Cs2TaNbO6 (Pmm2): solving for the biaxial strain in the (001) plane that yields a given volume per atom

This search looks for the biaxial strain in the (001) plane that brings the volume per atom of Cs2TaNbO6 (Pmm2) to 18.209 Å³ within 0.030 Å³, using Quantum ESPRESSO with PBE. The settings available for a run are -3.6, -2.4, -1.2 and 0 %, and nothing in between.

Running at -3.6 % first, we obtain 17.979 Å³.

The current result is too low. It is known that stretching a crystal usually gives it more volume, so the search continues with -2.4 %. This gives 18.189 Å³. Since the value is within the tolerance, the workflow stops at this point.